Goal: find, among 11 crystals that contain indium, a crystal with a transverse speed of sound of 2.523 km/s, within 0.090 km/s. We run PBEsol in the unnamed plane-wave code on one candidate at a time.

Here's the mean atomic mass of each candidate, which we already know:

| candidate | structure | mean atomic mass (u) |
|---|---|---|
| InNiSn | half-Heusler | 97.4 |
| InNi4Ge3 | Im-3m | 70.9 |
| Na2In3AgS6 | C2/m | 57.6 |
| YIn2Cu3O6 | C2/m | 50.4 |
| Y4InAgHg2 | R-3m | 122.4 |
| AlGa3InBP6 | P1 | 45.6 |
| AlIn5As3P3 | P3m1 | 76.6 |
| Sc2GaIn2N5 | Cm | 45.9 |
| LaIn | CsCl type | 126.9 |
| YSc2InAs4 | I4/mmm | 74.2 |
| Y3Sc2InN6 | P3m1 | 46.3 |

Looking at earlier results for crystals that contain indium, we see that a higher mean atomic mass usually comes with a lower transverse speed of sound. That tells us where to look.

Our first calculation is for InNiSn, and it gives 2.283 km/s. Since the result is below the target, we pick YSc2InAs4 with its lower mean atomic mass of 74.2 u. That gives 2.715 km/s. A linear estimate from the last two runs points to a mean atomic mass of around 84.5 u. So next is AlIn5As3P3, at 76.6 u, and the result is 2.517 km/s. This one meets the target of 2.523 km/s within the tolerance, which makes it the crystal we were after.